At which biaxial strain in the (0001) plane does the volume per atom of MgCr6Al2GaAs3 (P-6m2) reach 14.24 Å³, give or take 0.02 Å³? Calculations with PBE in VASP can answer that. Results can be obtained for -1, -0.5, 0, +0.5 and +1 % and nothing in between.

A first calculation at 0 % yields 14.14 Å³. The value so far is too low. Since stretching a crystal usually gives it more volume, the next setting to try is +1 %, which gives 14.36 Å³. The last two runs, joined by a straight line, reach the target at roughly +0.45 %. So the next run is at +0.5 %, the nearest setting available, giving 14.25 Å³. That is within the tolerance, so the search ends here after three runs.